Which of 10 films with (001) faces has an electron affinity of 2.84 eV within 0.10 eV? Candidates are calculated one after the other with HSE06@PBE in GPAW. All calculations used geometries relaxed beforehand with r2SCAN.

Values of band gap for each candidate, from earlier calculations, are listed below.

| candidate | crystal structure | film | band gap (eV) |
|---|---|---|---|
| NaBF4(001) | Cmcm | 13.8 Å | 10.07 |
| Al4GeO8(001) | C2/m | 15.1 Å | 3.95 |
| YNbO4(001) | P2/c | 10.5 Å | 5.56 |
| BaO(001) | rock salt | 8.2 Å | 3.25 |
| ZnWO4(001) | P2/c | 12.3 Å | 4.58 |
| Ag2CO3(001) | P2_1/m | 14.8 Å | 2.13 |
| BaWO4(001) | I4_1/a | 6.3 Å | 6.45 |
| PbF2(001) | P4_12_12 | 10.0 Å | 5.24 |
| BaMoS4(001) | I4_1/a | 12.2 Å | 2.23 |
| RbF(001) | rock salt | 8.6 Å | 6.79 |

For films with (001) faces, earlier results indicate that a larger band gap mostly goes with a smaller electron affinity. The next candidate is chosen on this basis.

1. The first candidate is BaWO4(001). Its electron affinity comes out as 1.49 eV.
2. Too low. Moving to a smaller band gap, the next run is ZnWO4(001) (band gap 4.58 eV), with a result of 4.38 eV.
3. A straight line through the last two results puts the target at a band gap of about 5.58 eV. Of the remaining candidates, YNbO4(001) comes nearest (5.56 eV), and it gives 2.83 eV.

This crystal is the one sought, and the search ends.